At which strain along [100] under uniaxial stress does the volume per atom of BiSb3Te3Se3 (R3m) reach 30.409 Å³, within 0.020 Å³? This is answered by calculations with PET-MAD-S 1.6+D3(BJ) in UPET 0.3.1. Calculations are available only at the following settings: -1.6, -0.8, 0, +0.8 and +1.6 %.

At 0 %, the starting point, the calculation gives 30.341 Å³. Because stretching a crystal usually gives it more volume, a result that is too low tells us which side to search next. The protocol takes +0.8 % and obtains 30.415 Å³. That is within the tolerance, and no further run is needed.